## Adjustment of biaxial strain in the (0001) plane for a prescribed volume per atom of Cd2SeS (R-3m)

For Cd2SeS (R-3m), the biaxial strain in the (0001) plane is to be found at which the volume per atom equals 22.51 Å³ to within 0.04 Å³. The question is answered by calculations with PBE, using Quantum ESPRESSO. No settings other than -1.6, -0.8, 0, +0.8 and +1.6 % were considered in the calculations.

The first run, at +1.6 %, gives 22.63 Å³. The next run used +0.8 %, which gave 22.44 Å³. This setting was chosen on the side indicated by physics, since stretching a crystal usually gives it more volume and the preceding value was too high. No setting met the tolerance. The target 22.51 Å³ lies between the results for the neighbouring settings +0.8 % and +1.6 %, but neither result falls within the tolerance. The closest result, 22.44 Å³, was obtained with +0.8 %. A linear interpolation between the two results reaches the target at about +1.09 %.